The task is to find, among 11 crystals that contain nitrogen, one with an elastic constant C11 of 189 GPa ± 20 GPa. Candidates are calculated one by one with PET-OMat-S in UPET.

The candidates and their formation energies from earlier calculations are listed in the table.

| candidate | formation energy (eV/atom) |
|---|---|
| In8Sb3As4N (P3m1) | -0.0263 |
| Zr2CrCN2 (P-3m1) | -1.0512 |
| Sc2MnSiN4 (P-6m2) | -0.8411 |
| GaGeN2 (P6_3/mmc) | 0.3593 |
| HfNb5CN5 (P4mm) | -1.0473 |
| ZrTaCN (P4/mmm) | -1.1660 |
| AlGa4Sb3N2 (R3m) | 0.1866 |
| Hf2Ti2NbN5 (R3m) | -1.6116 |
| Sc2GaN3 (P-3m1) | -1.3029 |
| LaVN2 (P4/mmm) | -0.5527 |
| TaCrN2 (P3m1) | -0.6657 |

The candidates are crystals that contain nitrogen. In earlier results for such crystals, a higher formation energy mostly went with a lower elastic constant C11. This rule guides the search.

The search starts with TaCrN2, whose elastic constant C11 is 269 GPa. The result is above the target, so a crystal with a higher formation energy comes next. This is LaVN2, with -0.5527 eV/atom. Its result is 205 GPa. This crystal meets the target of 189 GPa. The search stops here.